Our goal was a density of 7.0 g/cm³, within 0.1 g/cm³, for Mn2InB2 (Cmmm). The question was which share of Mn replaced by V gave this, and we found out by calculation with PBEsol in GPAW 26.7.0. We could only run calculations at 0, 25, 50 and 100 %, so we limited the search to these settings.

We started at 50 % and got 7.5 g/cm³. We were above the target and did not yet know the direction, so we tested 100 %. The result was 7.0 g/cm³. The value lay within the tolerance, and the search was complete after two runs.